# Target volume per atom of Be3CdO4 (Pm) and the corresponding biaxial strain in the (001) plane

A volume per atom of 9.64 Å³, within 0.02 Å³, was sought for Be3CdO4 (Pm) by varying the biaxial strain in the (001) plane. All runs were performed with PBEsol in VASP 6.6.1. No settings other than -1.5, 0, +1.5 and +3 % can be used in the calculations.

The search was begun at 0 %, where 9.47 Å³ was obtained. Because stretching a crystal usually gives it more volume, a value that is too low indicates on which side the next setting should lie. Accordingly, +1.5 % was tried, with a result of 9.64 Å³. This result is within the tolerance, so the search was concluded.